Goal: a lattice parameter c of 13.46 Å for W3MoTe2S6 (Pm), within 0.02 Å, by adjusting the share of S replaced by Se. Calculations: r2SCAN+D3(BJ), VASP 6.6.1. I have 0, 16.7, 50, 83.3 and 100 % to choose from when setting up runs, and nothing in between.

I started at 0 %, which gives 13.14 Å. Since the starting setting was already an extreme one and the result was too low, I could only move in one direction. The next run, with 50 %, gives 13.22 Å.

Right direction, not far enough yet. Next is 100 %, giving 13.46 Å. This meets the target of 13.46 Å within the tolerance, and I stopped after three runs.